Calculations with SIESTA 5.4.2 at the PBE level are employed to determine the biaxial strain in the (0001) plane at which the volume per atom of MgMoN2 (P6_3/mmc) equals 9.758 Å³ within 0.030 Å³. Only the settings -2, -1, 0, +1 and +2 % are accessible to the calculations, which restricts the comparison to these points.

The search begins at 0 %, where the result is 9.934 Å³. The result so far was too high, and since stretching a crystal usually gives it more volume, the next run used -1 %, which gave 9.770 Å³. This lies within the tolerance, and the search ended there.